## A search over films with (11-20) faces for a set electron affinity

Exercise: which of 14 films with (11-20) faces has an electron affinity of 3.743 eV, within 0.060 eV? The electron affinity is calculated with rev-vdW-DF2 in CP2K 2026.2, one candidate at a time. We already know the band gap of every candidate from earlier calculations. The values are as follows.

| candidate | crystal structure | film | band gap (eV) |
|---|---|---|---|
| Al5B5As2N8(11-20) | – | 7 Å, As at the surface | 1.384 |
| InBSbN(11-20) | P3m1 | 7.2 Å | 0.180 |
| AlGaAsN(11-20) | P3m1 | 3.6 Å | 2.149 |
| CdZnS2(11-20) | P3m1 | 5.9 Å | 2.101 |
| AlBN2(11-20) | – | 7 Å, N at the surface | 2.420 |
| LaYO3(11-20) | P3m1 | 3.8 Å | 2.623 |
| Al5B5Sb2N8(11-20) | – | 7 Å, Sb at the surface | 1.042 |
| Al2CS(11-20) | R-3m | 6.4 Å | 0.421 |
| CdHgS2(11-20) | P3m1 | 8.3 Å | 1.268 |
| ZnCdTe2(11-20) | P3m1 | 8.8 Å | 1.721 |
| GeSnTeSe(11-20) | R3m | 4.2 Å | 0.959 |
| Al5B5P2N8(11-20) | – | 7 Å, P at the surface | 1.689 |
| Pb2SeS(11-20) | R-3m | 8.6 Å | 1.178 |
| PdTeSe(11-20) | P3m1 | 3.9 Å | 0.271 |

Among films with (11-20) faces, a larger band gap mostly goes with a smaller electron affinity. This is known from earlier results, and it guides our choice. For AlBN2(11-20), the first candidate, we get 2.734 eV. The result lies below the target. So we turn to Al5B5As2N8(11-20), which has a smaller band gap of 1.384 eV. Its value is 3.954 eV. By a linear estimate, the target needs a band gap of about 1.563 eV. The nearest crystal left is Al5B5P2N8(11-20), with 1.689 eV. Its value is 3.820 eV. A straight line through the last two results puts the target at a band gap of about 1.864 eV. Of the crystals left, ZnCdTe2(11-20) comes nearest, with 1.721 eV. It gives 3.712 eV. This is the crystal sought. We found it after four runs.